Which strain along [100] under uniaxial stress gives SrCaZrTiO6 (I-4) a mean nearest-neighbour distance of 2.087 Å, within 0.001 Å? Runs with rigid-ion Morse in LAMMPS settle the question. Calculations are available only at the following settings: -2, -1, 0, +1 and +2 %.

At +2 %, the first run yields 2.092 Å. The value so far is too high. Since stretching a crystal usually moves its atoms apart, the next run uses 0 %, which gives 2.090 Å.

The last two runs, joined by a straight line, meet the target at about -3.0 %. The run at -2 %, the nearest available, gives 2.083 Å. A straight line through the last two runs reaches the target at about -0.9 %. The nearest available setting, -1 %, gives 2.087 Å. The target of 2.087 Å is thus met within the tolerance, and the search stops here.